Calculations with G0W0@PBE, run in VASP 6.6.1, are used to find the biaxial strain in the (0001) plane that gives MoTe2 (P6_3/mmc) a minimum direct gap of 1.39 eV within 0.01 eV. The structures used were those relaxed previously with rev-vdW-DF2, a separate method. Runs may be made at -1, 0, +1 and +2 %. No other settings are possible.

The search begins at 0 %, with a result of 1.30 eV.
The result falls short of the target. To find which way to go, a further run is made at -1 %, which gives 1.38 eV.
This is within the tolerance, and the search ends here.